### Looking through crystals that contain zinc for a given effective hole mass

Which of 12 crystals that contain zinc has an effective hole mass of 0.173 mₑ, within 0.030 mₑ? To find out, the effective hole mass is calculated with PBE+D3(BJ) in Quantum ESPRESSO for one candidate at a time.

For each candidate, the minimum direct gap is already known from earlier calculations, and we list it below.

| candidate | structure | minimum direct gap (eV) |
|---|---|---|
| ZnHg2Se3 | C2 | 0.9 |
| Zn2SO4 | P2/c | 3.2 |
| ZnSnO2 | P4/nmm | 1.5 |
| ZnPbTe2 | P6_3mc | 0.9 |
| ZnCd2Te3 | I-4m2 | 0.8 |
| ZnPb3O4 | P4mm | 1.8 |
| ZnSnSe2 | R3m | 0.7 |
| MgZnCl4 | C2/m | 4.5 |
| ZnSn3O4 | P4mm | 1.6 |
| ZnSiN2 | R-3m | 2.9 |
| ZnPS3 | C2/m | 2.4 |
| MgZnBrN | R3m | 1.3 |

The search is guided by a trend seen in earlier results for crystals that contain zinc, namely that those with a larger minimum direct gap mostly also have a larger effective hole mass. We begin with MgZnCl4, whose effective hole mass comes out at 1.139 mₑ. This is too high, so the next candidate should have a smaller minimum direct gap. We take ZnPb3O4, with a minimum direct gap of 1.8 eV, and obtain 1.899 mₑ. For ZnPb3O4 the value has moved the wrong way, although the minimum direct gap suggested otherwise. This is a reminder that the minimum direct gap is only a rough guide, and the search continues. To bring the value down, the next candidate is ZnCd2Te3, with a smaller minimum direct gap, namely 0.8 eV. Its result is 0.164 mₑ. This is close enough to the target of 0.173 mₑ, so this is the crystal we set out to find.